Among 17 crystals of space group I-4, I want the one whose elastic constant C33 comes to 81.8 GPa within 5.0 GPa. The elastic constant C33 is calculated with PBEsol in the unnamed code, candidate by candidate.

I collect the volume per atom of each candidate from earlier calculations in the table below.

| candidate | volume per atom (Å³) |
|---|---|
| SrCdSn2P4 | 27.6 |
| Al4SeC2S | 15.8 |
| TiZnCuAgS4 | 19.6 |
| NbInS4 | 26.3 |
| BeCdSi2As4 | 21.1 |
| MnGaInTe4 | 31.5 |
| MgZnSiGeP4 | 20.3 |
| GaCu2BSe4 | 18.9 |
| MgGa2Te4 | 31.4 |
| Mg4BeSe5 | 24.0 |
| Al4GaSb5 | 29.1 |
| ZrHfSiGeO8 | 10.0 |
| GaInAg2Te4 | 31.4 |
| Mg2GeSnP4 | 23.4 |
| Zn2SiSnP4 | 20.4 |
| LiAl2AgSe4 | 23.4 |
| ZnCdSi2As4 | 22.5 |

In earlier results for crystals of space group I-4, volumes per atom and elastic constants C33 mostly move in opposite directions, a larger volume per atom with a lower elastic constant C33. That guides which candidate I try.

The first crystal I calculate is ZrHfSiGeO8, with an elastic constant C33 of 337.4 GPa. Too high, so next a crystal with a larger volume per atom: GaInAg2Te4, at 31.4 Å³. It gives 59.0 GPa. The linear estimate from the last two results is a volume per atom of roughly 29.6 Å³. The closest remaining candidate is Al4GaSb5, at 29.1 Å³. Result: 80.8 GPa. This crystal meets the target of 81.8 GPa, and the search is over.